One at a time, 14 crystals of space group P4/m are calculated with PBE in VASP until one reaches a mean nearest-neighbour distance of 3.2430 Å, within 0.0500 Å. Known mean atomic masses of the candidates:

```
candidate,mean atomic mass (u)
Li2TaSbO6,41.3
Li2TaNbO6,38.4
Li2TaPO6,32.2
Cs2SnPbI6,135.3
GaNi5Hg4,116.6
MnCr4FeB4,36.2
Zn4GaNi5,62.5
MgTi11Si8,38.8
Mg4GaNi5,46.0
Fe5CoRh4,75.0
Sr2HfTiO6,49.8
Tl2SnPbI6,149.6
Na2SnPbI6,113.3
Li4GaNi5,39.1
```

In earlier results for crystals of space group P4/m, those with a higher mean atomic mass mostly have a larger mean nearest-neighbour distance. The choice of candidate follows this trend.

1. The first candidate is MnCr4FeB4, with a mean nearest-neighbour distance of 2.0352 Å.
2. The value falls short of the target, which points to a higher mean atomic mass. Tl2SnPbI6, with 149.6 u, gives 3.2839 Å.

That matches the target of 3.2430 Å, so this is the crystal sought. The search ends after two runs.